Goal: a lattice parameter a of 3.9216 Å for Pt2Si (I4/mmm), within 0.0010 Å, by varying the pressure. All runs use PBEsol in the unnamed code. Only the settings 0, 1.5, 3 and 6 GPa are available for runs.

The search starts at 3 GPa with a result of 3.9151 Å. The current value is too low. Since pressure usually shortens the lattice parameters, the next run uses 0 GPa, which gives 3.9286 Å. A straight line through the last two runs reaches the target at about 1.6 GPa. The nearest available setting, 1.5 GPa, gives 3.9217 Å. This is within the tolerance, so the search ends.